The search determines the biaxial strain in the (100) plane at which the volume per atom of TbGa5Co (P4/mmm) reaches 17.895 Å³ to within 0.060 Å³, using PBE calculations in VASP. The computed data cover only the settings 0, +1.2, +2.4 and +3.6 %.

A first calculation at 0 % yields 17.433 Å³. The value so far is too low. Since stretching a crystal usually gives it more volume, the next run uses +1.2 %, which gives 17.753 Å³. Going further in the same direction, the run at +3.6 % gives 18.394 Å³. As +1.2 % and +3.6 % bracket the target, the intermediate setting +2.4 % is chosen, with 18.067 Å³. The target of 17.895 Å³ falls between the results of the neighbouring settings +1.2 % and +2.4 %, and the search ends without a setting that meets it. Linear interpolation suggests about +1.7 %. Of the two, +1.2 % is closer, with 17.753 Å³.